PBEsol calculations with GPAW 26.7.0 with local orbitals locate the share of Te replaced by Se giving HfVTe2S2 (single layer) a density of states near the Fermi level of 0.566 states/eV per atom (tolerance 0.004 states/eV per atom). The underlying crystal structures were obtained by relaxation with r2SCAN. The accessible settings are restricted to 0, 25, 50, 75 and 100 %.

The run at 75 % returns 0.533 states/eV per atom.

Since the result is too low and a single run fixes no direction, 25 % is tried next and gives 0.575 states/eV per atom.

The target lies between the results at 25 % and 75 %, so 50 % is tried next. It gives 0.555 states/eV per atom.

No setting meets the target of 0.566 states/eV per atom. It lies between the results for the neighbours 25 % and 50 %, both outside tolerance. 25 % comes closest, at 0.575 states/eV per atom, and a straight line between the two gives about 36 %.